Strain along [100] under uniaxial stress as a control on the transverse strain of NaTiSi2O6 (C2/c)

The task was to find the strain along [100] under uniaxial stress that brought the transverse strain of NaTiSi2O6 (C2/c) to -0.38 %, within 0.04 %. Calculations were done with PBE in VASP 6.6.1. Only the settings -1.5, -0.75, +0.75 and +1.5 % were accessible to the calculations.

A first run at -0.75 % gave 0.18 %. The value was too high. Since a crystal that is stretched in one direction usually shrinks across it, the next run used +0.75 %, which gave -0.18 %.

From a straight line through the last two points, the target lay at about +1.58 %. The run at +1.5 %, the nearest setting, gave -0.37 %. This was within the tolerance, and the search ended after three runs.